**Tuning the maximum zone-centre phonon frequency without LO shift of YAlO3 (R32) by pressure**

Looking for the pressure that gives YAlO3 (R32) a maximum zone-centre phonon frequency without LO shift of 700.89 cm⁻¹ (within 2.00 cm⁻¹). Using PBEsol in VASP. The available settings are 0, 2, 4, 6 and 8 GPa. Nothing in between can be run.

First calculation at 0 GPa gives 696.07 cm⁻¹. Too low at the first run, which sat at the edge of the settings. So we can only go one way. The next run uses 2 GPa. Result: 705.37 cm⁻¹. 0 GPa and 2 GPa are neighbours, and the target of 700.89 cm⁻¹ falls between their results. Neither is close enough. The search ends without a match. Best is 2 GPa, at 705.37 cm⁻¹. Linear interpolation gives about 1.0 GPa for the target.